At what pressure does TiNb3O8 (Immm) reach a mean nearest-neighbour distance of 1.94 Å, to within 0.01 Å? Calculations with r2SCAN in VASP 6.6.1 can settle this. You can't pick an arbitrary value here. Runs are possible only at 0, 4, 8 and 16 GPa.

I started at 0 GPa, which gives 1.98 Å. The value so far is too high. Since pressure usually brings the atoms closer together, the next setting to try is 8 GPa, and that gives 1.96 Å.

From the last two results, a straight line hits the target at roughly 16.0 GPa. The nearest setting, 16 GPa, gives 1.94 Å. That is within the tolerance, so the search stops here.

For reference, here are all the runs described above, in the order they were made:

```
pressure (GPa),mean nearest-neighbour distance (Å)
0,1.98
8,1.96
16,1.94
```